The aim is to find, among 12 crystals of three elements, a crystal whose elastic constant C13 is 44.3 GPa to within 7.0 GPa. Each candidate is calculated in turn with MACE-MPA-0 using MACE. The candidates and their volumes per atom, as obtained in earlier calculations, are as follows:

```
candidate  structure  volume per atom (Å³)
Mg6CuS7         R-3m                 17.51
InAgPb2        P-6m2                 29.47
RbAu3Se2       P-3m1                 31.67
Ga2SiSe        I-42d                 23.59
NaTaO2      P6_3/mmc                 10.97
WMoB4          P-3m1                  9.30
Ti3AlN4         R-3m                  9.35
TaNbN           P3m1                 13.37
Nb2Si3C5         R3m                 11.94
Fe2CoNi2      I4/mmm                 11.53
Ga3In2N5        R-3m                 10.98
Co2RhRu         R-3m                 12.75
```

The choice of candidates is guided by earlier results for crystals of three elements, in which a larger volume per atom has mostly gone together with a lower elastic constant C13. The search begins with WMoB4, for which the elastic constant C13 is 209.9 GPa. As the result lies above the target, the search continues with RbAu3Se2, where the volume per atom is larger at 31.67 Å³, and obtains 7.5 GPa. Drawing a straight line through the two most recent results suggests a volume per atom near 27.60 Å³, so the next candidate is InAgPb2, with 29.47 Å³, which yields 29.4 GPa. The value falls short, so the next choice is Ga2SiSe, whose volume per atom of 23.59 Å³ is smaller. Its result is 42.1 GPa. This is the one we were after, which ends the search after four runs.